# Screening crystals of three elements for a target effective hole mass

Search among 10 crystals of three elements for an effective hole mass of 0.350 mₑ, tolerance 0.060 mₑ. Method: LDA in GPAW, one candidate per run. Before these calculations, the structures were relaxed with r2SCAN.

Band gap for each candidate, known from earlier calculations:

| candidate | band gap (eV) |
|---|---|
| GaBiO3 (I4/mcm) | 1.26 |
| In4Br3Cl (Cm) | 1.05 |
| PbBrCl (P4/nmm) | 2.31 |
| Ge5Te4S (Cm) | 0.48 |
| ZrSi5C6 (P3m1) | 0.88 |
| Ga4As3P (Amm2) | 0.58 |
| Ga5As2P3 (C2) | 1.13 |
| HfGeO4 (Cmmm) | 1.49 |
| Li2SiO3 (Cmc2_1) | 5.27 |
| Al2TeS2 (I4_1md) | 2.58 |

The choice follows a trend seen in earlier results. For crystals of three elements, those with a larger band gap mostly have a larger effective hole mass.

1. PbBrCl is calculated first and gives 0.679 mₑ.
2. Too high. Next is a crystal with a smaller band gap: HfGeO4, at 1.49 eV. It gives 1.652 mₑ.
3. The result for HfGeO4 moved away from the target, against the rule of thumb. The band gap does not decide alone. The search continues. Next is Ge5Te4S, whose band gap of 0.48 eV is smaller. Its result is 0.337 mₑ.

This crystal fits the target 0.350 mₑ. The search ends here, after three runs.